## The share of Se replaced by S required for a set mean nearest-neighbour distance in WMoSe4 (P-6m2)

Exercise: at which share of Se replaced by S does the mean nearest-neighbour distance of WMoSe4 (P-6m2) reach 2.49 Å, within 0.01 Å? We answer this with r2SCAN+D3(BJ) calculations in the unnamed code. Consider only 0, 25, 50, 75 and 100 %, since runs at any other setting are not possible here.

At 50 %, the calculation yields 2.45 Å.

Since the value is too low and one run does not fix the direction, a second point is taken at 75 %. It gives 2.42 Å.

A straight line through the last two runs reaches the target at about 17 %. The nearest available setting is 25 %, which gives 2.49 Å.

Since this agrees with the target 2.49 Å within the tolerance, the search stops here.